The search covers 8 crystals of space group P6_3/mmc that contain magnesium and stops at one whose maximum zone-centre phonon frequency without LO shift is 237.9 cm⁻¹, within 4.0 cm⁻¹. Calculations use PET-OMAD-S in UPET, one candidate per run. Earlier calculations provide the bulk modulus for the candidates as follows.

| candidate | bulk modulus (GPa) |
|---|---|
| Mg2HgPt | 85.8 |
| Mg2CdPt | 80.1 |
| Mg3Pt2 | 77.5 |
| MgGa2P2 | 69.8 |
| LiMgSn | 36.0 |
| LiMg2Pt | 64.0 |
| BaMg2 | 20.6 |
| MgScGe | 71.7 |

Among crystals of space group P6_3/mmc that contain magnesium, a higher bulk modulus mostly goes with a higher maximum zone-centre phonon frequency without LO shift, according to earlier results. This guides the choice of candidates.

The first run, for MgGa2P2, yields a maximum zone-centre phonon frequency without LO shift of 306.7 cm⁻¹.

The result is too high, so the next candidate has a lower bulk modulus: LiMgSn, with 36.0 GPa. It gives 295.2 cm⁻¹.

Too high. The next candidate, BaMg2, has a lower bulk modulus of 20.6 GPa and gives 213.1 cm⁻¹.

Result of the search: no match. Over three runs, the computed values together with the search rule have placed the expected bulk modulus between 20.6 GPa and 36.0 GPa, and no untried candidate is in that range. The closest value obtained is 213.1 cm⁻¹ for BaMg2.